Tuning the uniaxial stress of ZrTaTe4 (P-3m1) by changing the strain along [11-20] under uniaxial stress

The task: find the strain along [11-20] under uniaxial stress at which ZrTaTe4 (P-3m1) has a uniaxial stress of 0.54 GPa, give or take 0.10 GPa. Calculations with rev-vdW-DF2, run in VASP, will answer it. Keep in mind that runs can only be done at the following settings: -1.5, -0.75, +0.75 and +1.5 %.

At +1.5 %, the first run comes out at 1.08 GPa.

So far the value is too high. Since more stretching needs more tensile stress, the next setting should lie on the side this points to, so we try −0.75 %. It gives −0.64 GPa.

Using a straight line through the two latest results, the estimate is about +0.79 %. The closest setting we can use is +0.75 %, and it yields 0.53 GPa.

This result is close enough to the target of 0.54 GPa, and the search stops here after three runs.